Finding the biaxial strain in the (001) plane that gives CdZnS2 (P-4m2) a target mean nearest-neighbour distance

We look for the biaxial strain in the (001) plane at which CdZnS2 (P-4m2) has a mean nearest-neighbour distance of 2.424 Å, within 0.001 Å, and run MACE-MPA-0 calculations in MACE 0.3.16 to find it. For this question, the data set offers runs at 0, +0.75, +1.5 and +2.25 % and nowhere else.

The search begins at +2.25 %, which gives 2.439 Å.

So far the result is too high. Because stretching a crystal usually moves its atoms apart, the next run uses +0.75 % and obtains 2.429 Å.

The last two runs, joined by a straight line, point to about 0.00 %. The closest available setting, 0 %, gives 2.424 Å.

This lies within the tolerance, so the search stops.

The following table records all runs from this section in the order they ran.

```
strain (%)  mean nearest-neighbour distance (Å)
2.25                                      2.439
0.75                                      2.429
0                                         2.424
```